### Which of the crystals of space group P-4m2 has the wanted density?

The search covers 14 crystals of space group P-4m2, looking for a density of 3.09 g/cm³ within 0.30 g/cm³. I calculated the density for one candidate at a time, with PBE in VASP. For each candidate, the mean atomic mass is already known, as listed below.

| candidate | mean atomic mass (u) |
|---|---|
| AlSi2 | 28 |
| CuGe3Sb2I | 93 |
| LaMoC2 | 65 |
| ZrSi3O8 | 25 |
| Mg2O | 22 |
| SiGe3 | 61 |
| Ir3Sn | 174 |
| Hf2RuGe3 | 113 |
| Sc2Ga4S | 57 |
| Al3Si2I | 44 |
| Si | 28 |
| Be2Se | 32 |
| Ca2O | 32 |
| Al3InN4 | 31 |

Among crystals of space group P-4m2, a higher mean atomic mass has mostly gone with a higher density in earlier results. I used that to guide the choice.

I started with ZrSi3O8, which gives 2.07 g/cm³.

Since the value falls short, the next candidate is Ca2O, whose mean atomic mass of 32 u is higher. The result is 1.94 g/cm³.

The rule of thumb did not hold for Ca2O, whose value moved away from the target. The mean atomic mass is only part of the picture, and the search goes on. Since the value falls short, the next candidate is Al3Si2I, whose mean atomic mass of 44 u is higher. The result is 3.27 g/cm³.

This crystal is the answer, since its result is within the tolerance of the target.